For MgCdTeS (P3m1), the biaxial strain in the (0001) plane is sought that gives a mean nearest-neighbour distance of 2.5932 Å, with a tolerance of 0.0010 Å. All runs use PBE in VASP. The protocol allows calculations at 0, +1, +2 and +3 % and at no intermediate or further settings.

The first run is made at +2 % and gives 2.5902 Å. The current result is too low. It is known that stretching a crystal usually moves its atoms apart, so the search moves to +3 %, where the value is 2.5971 Å. At this point the search stops without success. The results for the adjacent settings +2 % and +3 % lie on either side of the target of 2.5932 Å, but neither is within the tolerance. Setting +2 % is the closer, with 2.5902 Å. Drawing a straight line between the two results gives about +2.4 % for the target.